Aim of these runs: find the biaxial strain in the (100) plane at which the mean nearest-neighbour distance of ZrO2 (Pca2_1) comes to 2.097 Å within 0.002 Å. Method: PBE, program: the unnamed code. My calculations are restricted to 0, +1, +2 and +3 %, so the answer has to come from those runs.

Run 1, at 0 %, gives 2.076 Å. Stretching a crystal usually moves its atoms apart. With the current value too low, that points me to +2 %, and the run there gives 2.096 Å. The result matches the target of 2.097 Å closely enough, so I end the search.